## Screening crystals of three elements for a set value of mean nearest-neighbour distance

The search concerns 14 crystals of three elements. The aim is to find one with a mean nearest-neighbour distance of 2.70 Å ± 0.04 Å, calculating the candidates one at a time with PET-OMat-S in UPET. Known values of mean atomic mass for the candidates are listed below.

| candidate | mean atomic mass (u) |
|---|---|
| Ni4Ag5Sn3 (P3m1) | 94.19 |
| Si7Ge8C (Cm) | 49.35 |
| Al3In2N5 (R3m) | 38.06 |
| GePbI4 (C2/m) | 131.24 |
| VWN2 (P4/mmm) | 65.70 |
| NbMn2Al (Heusler) | 57.44 |
| Al4PdIr (P4/mmm) | 67.76 |
| InAlSb2 (Cm) | 96.33 |
| CoIr2Sn3 (Cmmm) | 133.25 |
| Al3BN4 (P-43m) | 18.47 |
| In5Sb3N2 (I-4m2) | 96.74 |
| AlCo2Rh (Pmmm) | 61.94 |
| Co4Si3Ge (R3) | 49.08 |
| SrScSi4 (I-4m2) | 40.82 |

Previous results for crystals of three elements relate the two properties. Those with a higher mean atomic mass mostly have a larger mean nearest-neighbour distance, and this directs the choice.

1. Si7Ge8C is calculated first and gives a mean nearest-neighbour distance of 2.30 Å.
2. A value below the target calls for a higher mean atomic mass. The choice is InAlSb2, whose mean atomic mass is 96.33 u, and its result is 2.89 Å.
3. A linear estimate places the target at a mean atomic mass of about 81.20 u. Among those not yet calculated, Ni4Ag5Sn3 comes closest with 94.19 u. It yields 2.67 Å.

This crystal fulfils the condition. The search ends after three runs.